Our aim is a density of 6.83 g/cm³ for TiTaSi4 (F222), within 0.03 g/cm³. The setting to vary is the pressure, and each run is a PBE calculation in VASP. Runs can be done at 0, 4, 8, 12 and 16 GPa, but not at any setting in between or beyond.

We start at 12 GPa and get 6.99 g/cm³. The value we have is too high, and we know that pressure raises the density. That points us to 4 GPa. This run gives 6.70 g/cm³. From a straight line through the two latest results, the target should be reached at about 7.6 GPa. Running at 8 GPa, the nearest option, gives 6.85 g/cm³. That is close enough to the target of 6.83 g/cm³, so the search ends after three runs.